Out of 12 crystals that contain oxygen, which one has a band gap of 0.7 eV, within 0.1 eV? We calculate band gap one candidate at a time with PBE+D3(BJ) in CP2K.

Here is the mean nearest-neighbour distance of each candidate, from earlier calculations:

| candidate | structure | mean nearest-neighbour distance (Å) |
|---|---|---|
| MgSnO3 | R-3 | 2.060 |
| BaSrGe2O6 | P4/mmm | 2.108 |
| LiInO2 | R-3m | 2.225 |
| GeO2 | P4_12_12 | 1.772 |
| MgZnO2 | P3m1 | 1.990 |
| K2Cd2O3 | P2_1/c | 2.329 |
| MgO | P4_2/mnm | 1.960 |
| CsBiO2 | R-3m | 2.626 |
| Rb2Sn2O3 | R-3m | 2.373 |
| CdAg2GeO4 | P-3m1 | 2.209 |
| SrCd3O4 | Pm-3m | 2.432 |
| InAuO | Cmme | 2.144 |

In crystals that contain oxygen, the trend from earlier results is that the band gap is mostly smaller where the mean nearest-neighbour distance is larger. We'll let that guide the choice.

The first candidate is MgO, which gives 3.1 eV.

Since the result is above the target, we pick SrCd3O4 with its larger mean nearest-neighbour distance of 2.432 Å. That gives 0.0 eV.

The linear estimate from the last two results says mean nearest-neighbour distance should be about 2.325 Å. We take K2Cd2O3, with 2.329 Å, the closest left, and get 0.7 eV.

This one meets the target of 0.7 eV within the tolerance, which makes it the crystal we were after.